## Lattice parameter a of Al4As3P (Pmm2) as a function of share of As replaced by Sb

Search over share of As replaced by Sb for Al4As3P (Pmm2). Target lattice parameter a: 4.15 Å ± 0.01 Å. Method r2SCAN, program VASP. The grid of settings is fixed at 0, 33.3, 66.7 and 100 %, so every run has to use one of these.

The starting run, at 33.3 %, yields 4.06 Å.

Below target. One run does not show which way to go, so 100 % is tried next: 4.24 Å.

Drawing a line through the last two results gives about 67 %. At 66.7 % the result is 4.15 Å.

The target is met within tolerance after three runs. No further runs.

All runs described above are listed below in the order they were made.

| share replaced (%) | a (Å) |
|---|---|
| 33.3 | 4.06 |
| 100 | 4.24 |
| 66.7 | 4.15 |